Locating a crystal of required minimum direct gap among films that contain beryllium

Which of 9 films that contain beryllium has a minimum direct gap of 5.697 eV, within 0.060 eV? The minimum direct gap is calculated with PBEsol in Quantum ESPRESSO 7.5, one candidate at a time.

Values of mean nearest-neighbour distance, known from earlier calculations, are as follows for each candidate.

```
candidate          crystal structure    film  mean nearest-neighbour distance (Å)
Be2Cd3TeS4(100)                I-4m2   3.9 Å                                 2.22
ZnBeHgTe3(010)                    Cm   6.4 Å                                 2.50
BeO(10-10)                  wurtzite   7.0 Å                                 1.57
ZnBeO2(110)                    I-42d   7.5 Å                                 1.68
Zn2BeS3(11-20)                  P3m1   5.5 Å                                 2.15
BeTe(110)                zinc blende  13.9 Å                                 2.40
ZnBe3Se2S2(11-20)                R3m   9.0 Å                                 2.13
Zn3BeSeS3(11-20)                 R3m   3.8 Å                                 2.17
BeCdSeS(11-20)                   R3m   7.7 Å                                 2.19
```

For films that contain beryllium, earlier results suggest that a larger mean nearest-neighbour distance usually comes with a smaller minimum direct gap, so the choice follows that trend.

First, BeTe(110) is calculated, with a minimum direct gap of 2.018 eV. The result is below the target. The next candidate should have a smaller mean nearest-neighbour distance, and BeO(10-10) (mean nearest-neighbour distance 1.57 Å) gives 5.680 eV. The search ends here after two runs: this crystal meets the target.